# Finding the biaxial strain in the (100) plane that gives TaNbV2O10 (Pm) a desired strain normal to the plane

We want to find the biaxial strain in the (100) plane at which TaNbV2O10 (Pm) has a strain normal to the plane of -2.42 %, to within 0.30 %, using PET-OMAD-S calculations in UPET 0.3.1. Calculations are available only at the following settings: -2.4, -1.2, +1.2 and +2.4 %.

The search opens with a run at -2.4 %, which gives 2.51 %. With the result too high, we can rely on a simple physical fact: a crystal that is stretched in a plane usually gets thinner across it. The setting that this suggests next is +1.2 %, and it gives -1.12 %.

The last two runs, joined by a straight line, suggest about +2.5 %. We therefore try +2.4 %, the nearest available setting, which gives -2.61 %. This is within the tolerance, so the search ends here after three runs.